Task: find the biaxial strain in the (110) plane that gave HfZnF6 (Fm-3m) a density of 4.47 g/cm³, to within 0.01 g/cm³. The calculations were done with PBE in GPAW. Calculations were limited to the settings -3.6, -2.4, -1.2 and 0 %.

At 0 %, the first calculation gave 4.42 g/cm³. Given a value that was too low, and given that stretching a crystal usually lowers its density, the search moved to −1.2 %. The calculation returned 4.47 g/cm³. The result was close enough to 4.47 g/cm³, within the tolerance, and the search stopped here.